**Finding the biaxial strain in the (001) plane that gives TiNi (P4/nmm) a chosen mean nearest-neighbour distance**

At which biaxial strain in the (001) plane does the mean nearest-neighbour distance of TiNi (P4/nmm) come to 2.481 Å, within 0.001 Å? We determine this with PET-OMAD-S in UPET. Calculations are possible at 0, +1, +2 and +3 % and at no intermediate or further settings.

We start at 0 % and obtain 2.474 Å.

The current result is too low. It is known that stretching a crystal usually moves its atoms apart. The search accordingly steps to +1 %, where the value becomes 2.481 Å.

The value falls within the tolerance, and the search concludes here.